Using PBE in VASP 6.6.1, I searched for the share of In replaced by Al at which In2O3 (R-3c) has a refractive index of 2.157, to within 0.020. The available runs cover 25, 50, 75 and 100 % and nothing in between.

The first run, at 50 %, gives 2.057. The result lies below the target. I do not yet know which way to go, so I try 75 %, which gives 1.926.

By a linear estimate from the last two runs, the target lies near 31 %. I run the closest available setting, 25 %, and get 2.163. That is close enough, so no further runs were needed.